Exercise: at which share of O replaced by S does the density of CdAl2O4 (spinel) reach 5.18 g/cm³, within 0.08 g/cm³? Calculations with PBEsol in Quantum ESPRESSO answer this. We may compute the crystal at 0, 25, 50, 87.5 and 100 % and at no other setting.

We begin at 100 % and obtain 3.63 g/cm³.

An end setting was used first and its value is too low. Only one side is left to search, and 50 % comes next, with 4.39 g/cm³.

The last step went the right way but not far enough, so the next run is at 25 %, further on. It gives 4.74 g/cm³.

Not far enough yet. The next run, further along at 0 %, gives 5.17 g/cm³.

The result meets the target 5.18 g/cm³ within the tolerance, so no further run is needed.

The runs are listed below in the order in which they were made.

| share replaced (%) | density (g/cm³) |
|---|---|
| 100 | 3.63 |
| 50 | 4.39 |
| 25 | 4.74 |
| 0 | 5.17 |